## Biaxial strain in its plane as a handle on the electron affinity of WSe2 (single layer)

We look for the biaxial strain in its plane at which WSe2 (single layer) has an electron affinity of 4.02 eV, within 0.04 eV, using HSE06 in VASP. The crystal structures were relaxed beforehand with PBEsol. Only the settings 0, +1, +2 and +4 % are available for runs.

At +2 %, the first result is 3.65 eV. The value is below the target. Since one run gives no direction, we try +4 % next, which gives 4.00 eV. This result is close enough to 4.02 eV, so we stop here.